**Finding the thickness of a film with (111) faces that gives Mg2Si (antifluorite) a prescribed ionisation energy**

Calculations with RPBE in Quantum ESPRESSO 7.5 are used to determine the thickness of a film with (111) faces at which the ionisation energy of Mg2Si (antifluorite) equals 3.23 eV, within 0.01 eV. Before the values were computed, the structures were relaxed with PBEsol. It is assumed that runs are possible at 7.3, 11, 14.6 and 18.3 Å and at no other settings.

The first run, at 18.3 Å, gives 3.17 eV. The first run was made at the extreme setting, and the value obtained is too low. Only settings on one side remain, so 14.6 Å is taken next. It gives 3.19 eV.

The last step went in the right direction but not far enough, so the setting is moved further, to 11 Å. This gives 3.23 eV. The required value, 3.23 eV, is reproduced within the tolerance, and the search is concluded.